A search among crystals that contain oxygen for a chosen density

Calculations in VASP with r2SCAN0 give the density of one candidate at a time. The search covers 10 crystals that contain oxygen. The target is 6.33 g/cm³, within 0.10 g/cm³. We already have the mean atomic mass for all candidates:

```
candidate          structure  mean atomic mass (u)
Cu2O                   Pn-3m                 47.70
BaO                rock salt                 76.66
MgO                rock salt                 20.15
BaZrO3      cubic perovskite                 55.31
Ba2ZrSnO6              Fm-3m                 58.06
Mg2GaIn3O8              R-3m                 42.20
BeO                rock salt                 12.51
Mg2Al3GaO8              R-3m                 23.38
BeO              zinc blende                 12.51
La2O3                  P-3m1                 65.16
```

Earlier results for crystals that contain oxygen show a trend. Those with a higher mean atomic mass mostly have a higher density. This guides the choice.

We start with MgO. The result is 3.69 g/cm³.

Below target, so the search turns to a higher mean atomic mass. La2O3 has 65.16 u and gives 6.67 g/cm³.

Next comes a linear estimate: a mean atomic mass of about 60.02 u. That points to Ba2ZrSnO6, whose mean atomic mass is 58.06 u. It gives 6.78 g/cm³.

This goes against the rule of thumb. Ba2ZrSnO6 moved the result away from the target. Other factors matter besides mean atomic mass. The search continues. To bring the value down toward the target, we pick a crystal with a lower mean atomic mass, namely Cu2O with 47.70 u. It yields 6.14 g/cm³.

Draw a straight line through the last two results. It reaches the target near a mean atomic mass of 50.78 u. The closest remaining candidate is BaZrO3 (55.31 u), which gives 6.27 g/cm³.

The result matches 6.33 g/cm³ within the tolerance. The search among the crystals stops here.